Which of these 10 crystals of space group Pnma reaches a minimum direct gap of 1.74 eV, to within 0.05 eV? To find out, we run LDA calculations in CP2K, one crystal after another.

Each candidate's formation energy is known from previous calculations and is listed below.

```
candidate  formation energy (eV/atom)
CdSnO3                          -1.58
CdBiS2Cl                        -0.74
InSnBr3                         -0.98
GaSbSe3                         -0.34
ScSbSe3                         -0.96
Sb2Te3                          -0.06
AlPO4                           -2.87
Sb2Se3                          -0.21
Ca3GeS                          -1.25
Sb2S3                           -0.34
```

In earlier results for crystals of space group Pnma, the minimum direct gap was mostly smaller where the formation energy was higher. We use that to pick the next candidate. First up is Sb2S3. The calculation gives a minimum direct gap of 1.05 eV. Since we fell short, the next choice is CdBiS2Cl, with a lower formation energy of -0.74 eV/atom. Its result is 1.75 eV. This is the crystal we were looking for, and the search ends here.